A volume per atom of 18.64 Å³, with a tolerance of 0.40 Å³, is to be found among 8 crystals that contain fluorine. Each candidate is calculated separately with SCAN in VASP 6.6.1.

Values of mean atomic mass are known in advance for all candidates and are shown below.

```
candidate         structure  mean atomic mass (u)
NaF               rock salt                 20.99
RbF               rock salt                 52.23
LiF               rock salt                 12.97
CsCdF3     cubic perovskite                 60.46
ScF3              ReO3 type                 25.49
GaH2F                P4/mmm                 22.68
CsF               rock salt                 75.95
InH2F                P4/mmm                 33.96
```

The choice was guided by a trend seen in earlier results for crystals that contain fluorine: a higher mean atomic mass mostly comes with a larger volume per atom.

1. The first candidate is GaH2F, for which a volume per atom of 11.15 Å³ is obtained.
2. The value is too low. A candidate with a higher mean atomic mass, RbF at 52.23 u, was calculated next and yields 22.09 Å³.
3. This is too high, so a crystal with a lower mean atomic mass is taken next: InH2F, with a mean atomic mass of 33.96 u. It gives 14.96 Å³.

No crystal meeting the criterion was identified in three runs. The required mean atomic mass is estimated to lie between 33.96 u and 52.23 u, judging from the results obtained and the rule followed in the search. None of the candidates not yet computed has a value in that range. The best result was recorded for RbF: 22.09 Å³.